This search addresses the biaxial strain in the (11-20) plane at which CrTe (NiAs type) attains a volume per atom of 20.488 Å³ (tolerance 0.070 Å³), using GPAW at the PBEsol level. The accessible settings were limited to -2.4, -1.2, 0, +1.2 and +2.4 %, and no intermediate values were considered.

An initial run at 0 % yields 20.860 Å³. The current value was too high. Given that stretching a crystal usually gives it more volume, a run at -1.2 % was carried out, and 20.474 Å³ was found. The target of 20.488 Å³ is thus met within the tolerance, and no further runs were required. An interpolated setting of about -1.16 % is obtained for a value of exactly 20.488 Å³.